The question is which of 12 crystals that contain palladium has a transverse speed of sound of 1.900 km/s to within 0.030 km/s. The transverse speed of sound is obtained candidate by candidate from PET-OMat-S calculations in UPET. We begin from the volumes per atom obtained in earlier calculations, shown for each candidate in the table that follows.

```
candidate    structure  volume per atom (Å³)
FeCoCuPd          Pmmm                 12.62
Cu4AuPd3          Pmm2                 13.99
Cu7Pd            Fm-3m                 12.34
Pd3Ir             C2/c                 15.00
Pd5Pt3          I4/mmm                 15.34
CoPd3B4             Pm                  9.99
Ni3Pd2PtRu2       Pmm2                 13.35
Hf2CoPd3Si4      P-4m2                 15.20
Nb2Pd3S8          Pbam                 21.57
Fe2NiPd           Pmm2                 12.58
PdIrGe              Pm                 15.41
Mn2CoPd         P4/mmm                 13.47
```

Earlier results for crystals that contain palladium show that those with a larger volume per atom mostly have a lower transverse speed of sound, and we use this to guide the choice of the next candidate.

1. For the first candidate, Hf2CoPd3Si4, the calculation gives 2.600 km/s.
2. That is too high, so the next candidate should have a larger volume per atom: Nb2Pd3S8, with 21.57 Å³, which gives 1.895 km/s.

This crystal satisfies the target of 1.900 km/s, which ends the search.